At which strain along [0001] under uniaxial stress does the minimum direct gap of ZrSn3S8 (R-3m) reach 0.54 eV, within 0.01 eV? We answer this with WC calculations in GPAW. The geometries were taken from an earlier relaxation with PBE. We can only run the calculations at -0.8, 0, +0.8 and +1.6 %.

At 0 %, the first result is 0.58 eV. Since the value is too high and one run cannot tell the direction, we also run at +0.8 %. The result is 0.55 eV. The result matches the target within the tolerance, so we stop here.